To find the share of Cl replaced by Br at which CsCl (CsCl type) has a transverse speed of sound of 1.55 km/s (within 0.02 km/s), calculations were run with PBEsol using VASP 6.6.1. The settings covered by the runs are 0, 33.3, 66.7 and 100 %. No other settings can be checked with this data.

A first run is made at 100 %. It gives 1.44 km/s. The first run used a setting at one end of the available range, and its value came out too low. Only settings on one side of it remain, so the next run uses 66.7 %. It gives 1.46 km/s. The result came closer to the target but did not reach it, so the search continues to 33.3 %. There the result is 1.51 km/s. A straight line through the last two runs reaches the target at about 7 %. The nearest available setting is 0 %, which gives 1.62 km/s. No setting meets the tolerance. The target of 1.55 km/s lies between the results for 0 % and 33.3 %, which are neighbouring settings, but neither result is close enough. The closest is 33.3 %, with 1.51 km/s. A straight line between the two results reaches 1.55 km/s at about 21 %.